At what biaxial strain in the (001) plane does the minimum direct gap of CdTe (zinc blende) reach 1.307 eV, to within 0.006 eV? We answer this with calculations using G0W0@PBE in VASP. Before these calculations were made, each structure was relaxed using PBEsol. The settings at which a run can be made are 0, +0.5, +1 and +1.5 %, and none besides.

Starting at 0 %, the result is 1.389 eV. The opening run, at an extreme setting, gave too high a value. That leaves settings on a single side. Next is +1 %, with a result of 1.306 eV. The value is now close enough to 1.307 eV, and no further runs are needed.